Target: an effective electron mass of 0.185 mₑ ± 0.020 mₑ, sought among 11 crystals that contain indium. Each candidate is a separate PBE calculation in VASP.

For each candidate, the minimum direct gap is already known from earlier calculations and is given here.

```
candidate,structure,minimum direct gap (eV)
AlGa3InP5,R3m,1.1
LiInS2,P3m1,0.6
Al8GaInAs10,Cm,1.2
Y2ScInO6,R3,3.8
CsInTeSe,Fmmm,1.5
AlInB2N4,P-4m2,1.7
ScGa6InN8,P-42m,1.5
Al3Ga2InSb6,C2,0.4
Al3GaIn2As6,Cm,0.5
Sc4AlInSb6,Cm,0.9
In3BiO6,R3,2.3
```

Among crystals that contain indium, a larger minimum direct gap has mostly gone with a larger effective electron mass in earlier results. The search used this as a guide. A first calculation for In3BiO6 returns 0.893 mₑ. Too high. Moving to a smaller minimum direct gap, the search takes Al3Ga2InSb6, at 0.4 eV, which returns 0.027 mₑ. Draw a straight line through the last two results. It reaches the target near a minimum direct gap of 0.7 eV. The closest remaining candidate is LiInS2 (0.6 eV), and it gives 0.188 mₑ. This crystal is therefore the one sought, and the search ends here.